Finding the pressure that gives Al2In2S3O3 (R3) a target density

Using PBE in VASP, we looked for the pressure at which the density of Al2In2S3O3 (R3) equals 4.70 g/cm³ to within 0.03 g/cm³. The calculations can only be carried out at 0, 5, 10 and 15 GPa, so the answer has to come from among these settings.

At 15 GPa, the first calculation yields 5.36 g/cm³. Our current value is too high. Physics points the way here: pressure raises the density. Following that, we moved to 5 GPa and obtained 4.96 g/cm³.

A straight line through the last two runs reaches the target at about -1.5 GPa. The nearest available setting is 0 GPa, and it gives 4.72 g/cm³. This lies within the tolerance of the target, so the search ends here, after three runs.